Finding a match for a given density in crystals of two elements

Which of these 9 crystals of two elements has a density of 4.571 g/cm³, within 0.200 g/cm³? We calculate the density one candidate at a time, using PBE in the unnamed plane-wave code. The mean atomic mass of each candidate is already known:

| candidate | structure | mean atomic mass (u) |
|---|---|---|
| ScAs2 | I-4m2 | 64.9 |
| NiCu | R-3m | 61.1 |
| SnTe2 | Cmmm | 124.6 |
| Be3Te | P4/mmm | 38.7 |
| PdPt2 | P6/mmm | 165.5 |
| ZnO | P1 | 40.7 |
| SnF | P4/mmm | 68.9 |
| As2P3 | P-3m1 | 48.6 |
| TiC | P1 | 29.9 |

The choice follows a trend seen in earlier results. For crystals of two elements, those with a higher mean atomic mass mostly have a higher density.

1. First candidate: SnF. Its density is 5.237 g/cm³.
2. Too high. Next is a crystal with a lower mean atomic mass: NiCu, at 61.1 u. It gives 8.982 g/cm³.
3. NiCu breaks the rule of thumb. Its result is further from the target, so the mean atomic mass alone is not enough. The search continues. With the result too high, a candidate with a lower mean atomic mass is selected, namely TiC at 29.9 u. It yields 4.545 g/cm³.

That matches the target of 4.571 g/cm³. This is the crystal sought.